A crystal with the target lattice parameter a among crystals of space group Pmmm that contain germanium

The aim of this search is a lattice parameter a of 3.83 Å within 0.05 Å among 12 crystals of space group Pmmm that contain germanium. The lattice parameter a of each candidate was calculated individually with PBEsol in the unnamed code.

The mean atomic mass of each candidate is already known and is listed in the following table.

\begin{tabular}{lr}
\hline
candidate & mean atomic mass (u) \\
\hline
GeSnO4 & 43 \\
Si3GeO8 & 24 \\
Ge2Pb2Te3Se & 128 \\
SiGeO4 & 27 \\
Zr2SiGe & 71 \\
Ti8Si7Ge & 41 \\
Ti2SiGe & 49 \\
Hf3GeO8 & 61 \\
Ca3GeSe4 & 64 \\
TiGeO4 & 31 \\
SiGe3O8 & 31 \\
Ti2GeSnO8 & 35 \\
\hline
\end{tabular}

Among crystals of space group Pmmm that contain germanium, a higher mean atomic mass has mostly gone with a larger lattice parameter a in earlier results, and I chose candidates accordingly. For the first candidate, Si3GeO8, the calculation gives 2.73 Å. Since the result falls short of the target, the next candidate has a higher mean atomic mass. I took Zr2SiGe (71 u) and obtained 3.82 Å. That is within the tolerance of the target, and I stopped the search at this crystal.